At which strain along [0001] under uniaxial stress does the mean nearest-neighbour distance of Al2AsP (R3m) come to 2.405 Å, within 0.002 Å? We settle this by calculations with GFN1-xTB in tblite. Calculations are available only at the following settings: -3, -1.5, 0, +1.5 and +3 %.

The search opens with a run at 0 %, which gives 2.386 Å. With the result too low, we can rely on a simple physical fact: stretching a crystal usually moves its atoms apart. The setting that this suggests next is +1.5 %, and it gives 2.396 Å. The last two runs, joined by a straight line, suggest about +2.9 %. We therefore try +3 %, the nearest available setting, which gives 2.405 Å. Since this agrees with 2.405 Å within the tolerance, the search is complete after three runs.